Finding the strain along [11-20] under uniaxial stress that gives Ga2TeSe (P3m1) a target transverse strain

Using GPAW at the PBE+D3(BJ) level, we search for the strain along [11-20] under uniaxial stress that brings the transverse strain of Ga2TeSe (P3m1) to 0.184 % within 0.040 %. We considered exclusively the values -1.6, -0.8, +0.8 and +1.6 %.

The first run, at +0.8 %, gives -0.191 %. Because a crystal that is stretched in one direction usually shrinks across it, a result that is too low points to -0.8 % as the next setting. This run gives 0.186 %. This value is within the tolerance, and the search stops here after two runs. An interpolation between the runs places the exact value of 0.184 % near -0.792 %.